Here we search for one setting. What biaxial strain in the plane normal to [001] brings the energy above the undeformed crystal of ZnSiP2 (chalcopyrite) to 15 meV/atom? We accept any result within 1 meV/atom. The runs use the unnamed code with PBE. The answer must come from the settings we can actually run. Those are -3, -2.25, -1.5 and -0.75 %, and only those.

Our starting point is -2.25 %. There the value is 9 meV/atom.

So far the value is too low. Since the energy rises as the crystal is deformed further, the search moves to -3 %. That run gives 16 meV/atom. That is within the tolerance, so the search ends.